We search 12 crystals that contain zinc for a crystal whose volume per atom is 13.058 Å³ to within 0.500 Å³. Each candidate is calculated separately with PBE, using VASP.

The table gives the known mean atomic mass of every candidate.

```
candidate	structure	mean atomic mass (u)
Zn3HgSe4	P3m1	89.08
La2Zn3Ni3Si3	P-62m	66.75
Sc4ZnCdO8	F-43m	34.69
ZnPb3Te3Se	R3m	143.59
MgZnSn2O4	Pmmm	48.89
Zn6SnPbO2	Fm-3m	75.02
Zn2CdSeS2	P3m1	64.38
ScZn2AuPd4	R-3m	99.80
LiZn3	P6_3/mmc	50.77
Li2ZnSi2O6	P2	21.04
Zn3CdHg2S6	P1	75.17
MgZnO2	Pmc2_1	30.42
```

We can use a trend from earlier results for crystals that contain zinc: those with a higher mean atomic mass mostly show a larger volume per atom. MgZnO2 is the first candidate. Its result is 12.273 Å³. This is too low, so we move to a crystal with a higher mean atomic mass: Sc4ZnCdO8, with 34.69 u. It gives 12.848 Å³. With this result inside the tolerance, the search stops here, after two runs.